The search covers 10 crystals of space group P6_3, with a target formation energy of -2.835 eV/atom and a tolerance of 0.080 eV/atom. The formation energy of one candidate at a time is calculated with PBE in VASP.

Each candidate is listed below with its mean atomic mass, which is already known.

```
candidate   mean atomic mass (u)
RbAlSiO4                      29
Dy3GaNiSe7                    97
AlI3O9                        42
RbInSiO4                      42
KAlSiO4                       23
Dy3GaFeS7                     70
Nd3GaCoS7                     65
GaI3O9                        46
RbGaSiO4                      35
Sm3GaNiS7                     67
```

The choice of candidates follows a trend seen in earlier results for crystals of space group P6_3, where a higher mean atomic mass mostly goes with a higher formation energy.

1. The first candidate is Sm3GaNiS7, with a calculated formation energy of -1.769 eV/atom.
2. This is above the target, so the next candidate has a lower mean atomic mass: RbAlSiO4, with a mean atomic mass of 29 u. It gives -2.793 eV/atom.

The search ends here, since this crystal meets the target within the tolerance.